We wish to know the strain along [100] under uniaxial stress at which the mean nearest-neighbour distance of Zn2SiGeN4 (P2_1) comes to 1.8595 Å, give or take 0.0004 Å. Calculations with MACE-MPA-0, carried out in MACE, will settle the question. The settings at which a run can be made are -3, -2, -1 and 0 %, and none besides.

The first run, at 0 %, gives 1.8619 Å.

As the current value is too high and stretching a crystal usually moves its atoms apart, the search moves to −1 %. This gives 1.8593 Å.

This lies within the tolerance, so we are finished after two runs.

By interpolation between the runs made, the value would equal 1.8595 Å at roughly −0.92 %.